Calculations with PBEsol in VASP serve to find the pressure at which the volume per atom of CsVMo2O8 (P-3m1) equals 15.57 Å³ within 0.10 Å³. Runs could be performed at 0, 2, 4 and 8 GPa and at no other settings.

Starting at 0 GPa, the result is 18.42 Å³. Since pressure lowers the volume per atom and the present value is too high, 4 GPa is the natural next setting. It yields 16.54 Å³. Drawn through the last two runs, a straight line meets the target at about 6.1 GPa. The next run is at 8 GPa, the nearest setting, and gives 15.52 Å³. This is close enough to the target, and three runs suffice.

The table below summarizes every run, arranged in the sequence in which it was performed.

```
pressure (GPa)  volume per atom (Å³)
0                              18.42
4                              16.54
8                              15.52
```